### Minimum direct gap across crystals that contain silicon: search for a target value

This search looks for a crystal with a minimum direct gap of 1.606 eV, within 0.200 eV, among 13 crystals that contain silicon. Each candidate in turn gets a PBE calculation in GPAW 26.7.0. Before these calculations, we relax all crystal structures with PBEsol. The table below lists the known mean atomic mass for every candidate.

| candidate | mean atomic mass (u) |
|---|---|
| Zr3SiO8 (Cmmm) | 35.8 |
| HfSiC2 (R3m) | 57.6 |
| Si4SnC5 (P3m1) | 29.1 |
| Zn4SiGeO8 (I-4) | 35.0 |
| ZrSiO4 (I-4m2) | 30.6 |
| Si2GeSnO8 (I-4m2) | 31.3 |
| Mg2SiGeN4 (P2_1) | 25.7 |
| LiSiNO (Pca2_1) | 16.3 |
| Si2GeSnO8 (Immm) | 31.3 |
| NiSi3P4 (I-42m) | 33.4 |
| HfSi2PbO8 (I-4m2) | 47.5 |
| Al2SiO5 (Pnma) | 20.3 |
| TiSi3O8 (P2/m) | 21.7 |

Earlier results for crystals that contain silicon show that those with a higher mean atomic mass mostly have a smaller minimum direct gap. This guides the choice of the next candidate.

A calculation on Mg2SiGeN4 opens the search and returns 3.674 eV. The result lies above the target. We move to a higher mean atomic mass and take Zr3SiO8 (35.8 u), which yields 2.558 eV. The last two results suggest, by a linear estimate, a mean atomic mass of about 44.4 u, so the next candidate is HfSi2PbO8 (47.5 u). Its result is 1.481 eV. This crystal matches the target of 1.606 eV, so no further candidate is needed.